Which of 14 crystals that contain aluminium has a minimum direct gap of 3.98 eV, within 0.20 eV? The minimum direct gap is calculated for one candidate at a time, with LAK in VASP. The structures used here come from an earlier relaxation with r2SCAN.

The known values of the mean atomic mass for all candidates are as follows.

```
candidate           mean atomic mass (u)
Al6AsP5 (Cm)                       32.64
AlN (wurtzite)                     20.49
AlGa6InSb8 (F-43m)                 95.89
BaHfAl2O6 (I-42m)                  46.58
ScAlCO (R-3m)                      24.99
AlGa2Sb2As (Imm2)                  80.81
AlTlCdTe4 (I-4)                   122.02
Al2O3 (R3m)                        20.39
Al2GaAs2P (P3m1)                   50.75
Al2GaIn5N8 (Cm)                    50.62
AlGaIn2P4 (R3m)                    56.28
AlGaIn3P5 (R3m)                    59.60
Sc2AlN3 (C2/m)                     26.49
Hf2Al3C2N3 (Imm2)                  50.40
```

For crystals that contain aluminium, earlier results suggest that the mean atomic mass and the minimum direct gap tend to move in opposite directions. Candidates with a higher mean atomic mass are therefore expected to have a smaller minimum direct gap. Calculating AlN first gives a minimum direct gap of 5.41 eV. This is too high, so a crystal with a higher mean atomic mass is tried next: BaHfAl2O6, whose mean atomic mass is 46.58 u. It gives 4.00 eV. This crystal meets the target within the tolerance, which ends the search after two runs.